Our goal here: a lattice parameter b of 5.756 Å for Ge2Sb2Te3SeS (Cm), within 0.010 Å, by choosing the right pressure. All runs are done with r2SCAN in VASP 6.6.1. You can pick from 0, 2, 4 and 8 GPa, and no other settings are possible for the runs.

Our starting point is 0 GPa, with a result of 5.867 Å. We know that pressure usually shortens the lattice parameters. With the current value too high, that points towards 2 GPa, and the run there gives 5.790 Å. Still short of the target, though moving the right way. At 4 GPa, further along, the result is 5.730 Å. No available setting hits the target. The settings 2 GPa and 4 GPa are neighbours, and 5.756 Å falls between their results without either coming close enough. The best we have is 4 GPa, which gives 5.730 Å. Interpolating linearly between them, the target would be reached at about 3.1 GPa.